### Screening films with (10-10) faces for a chosen ionisation energy

This section records a search among 13 films with (10-10) faces for one with an ionisation energy of 4.47 eV, within 0.07 eV. Each candidate was calculated in turn with PBE in GPAW 26.7.0. I start from the band gaps obtained in earlier calculations, which the table below gives for each candidate.

| candidate | crystal structure | film | band gap (eV) |
|---|---|---|---|
| CaLiAs(10-10) | P-62m | 18.6 Å | 0.87 |
| CdTe(10-10) | P3_221 | 5.3 Å | 1.00 |
| Zn3SeS2(10-10) | – | 10 Å, Se at the surface | 1.76 |
| HgS(10-10) | P6_3mc | 11.0 Å | 0.47 |
| B6As2PN3(10-10) | P31m | 8.9 Å | 0.35 |
| Zn3TeS2(10-10) | – | 10 Å, Te at the surface | 0.83 |
| MgCd2Se3(10-10) | P6_3mc | 11.3 Å | 1.44 |
| BN(10-10) | wurtzite | 13.3 Å | 3.86 |
| HgTe(10-10) | P3_121 | 14.9 Å | 0.88 |
| MgS(10-10) | P6_3mc | 10.5 Å | 0.35 |
| LiZnSb(10-10) | P6_3mc | 15.5 Å | 0.34 |
| Mg5ZnO6(10-10) | P31m | 5.0 Å | 2.48 |
| RbMnBr3(10-10) | P6_3/mmc | 19.8 Å | 1.19 |

For films with (10-10) faces, earlier results indicate that a larger band gap mostly goes with a higher ionisation energy, and I chose the candidates with this in mind.

1. A first run for CdTe(10-10) gives 5.16 eV.
2. Since the result is too high, the next candidate has a smaller band gap. I chose LiZnSb(10-10) (0.34 eV), which gives 4.16 eV.
3. The linear estimate from the last two results is a band gap of about 0.54 eV. Among the remaining crystals, HgS(10-10) with 0.47 eV is nearest, and its result is 5.53 eV.
4. The result lies above the target, so the next candidate was B6As2PN3(10-10), with a smaller band gap of 0.35 eV. Its result is 4.49 eV.

This crystal is the one I was looking for.